Among 10 crystals of space group P3m1, we look for one whose effective hole mass equals 0.400 mₑ to within 0.010 mₑ. The effective hole mass is calculated with LDA in CP2K, one candidate after another. The crystal structures used here had been relaxed beforehand with r2SCAN. Earlier calculations provide the minimum direct gap for each of the candidates, and we collect these values in the table that follows.

| candidate | minimum direct gap (eV) |
|---|---|
| Ga5InP6 | 0.74 |
| Ga5InN6 | 0.82 |
| Zn2Cd4Se5S | 0.39 |
| YInAsN | 0.72 |
| Al2BP3 | 0.99 |
| Al5InP6 | 1.55 |
| Mg3CdTeS3 | 0.70 |
| Al5InN6 | 1.54 |
| Zn3Te2Se | 0.51 |
| Al2Ga4As3P3 | 0.67 |

Earlier results for crystals of space group P3m1 show that those with a larger minimum direct gap mostly have a larger effective hole mass, and this guides our choice among the candidates. We start with Al2Ga4As3P3, whose effective hole mass comes out as 0.195 mₑ. To raise the result, a candidate with a larger minimum direct gap is selected: Al2BP3 (0.99 eV), giving 0.399 mₑ. Since this is within the tolerance of the target, this crystal is the one we were looking for.